### Finding the biaxial strain in the (001) plane that gives Si3N4 (I-43d) the wanted mean nearest-neighbour distance

We want to find the biaxial strain in the (001) plane at which Si3N4 (I-43d) has a mean nearest-neighbour distance of 1.752 Å, give or take 0.001 Å. To find it, we run PBEsol in VASP. Runs exist for -2, -1, 0, +1 and +2 %. Those are the only settings we can pick from.

Starting at 0 %, the result is 1.748 Å. The value so far is too low. We know that stretching a crystal usually moves its atoms apart, so the next setting should lie on the side that corrects this. That points to +2 %, which gives 1.757 Å. If we draw a straight line through the last two runs, it reaches the target at about +0.9 %. The nearest setting we can use is +1 %, and that gives 1.752 Å. This is close enough to the target of 1.752 Å, and we can stop.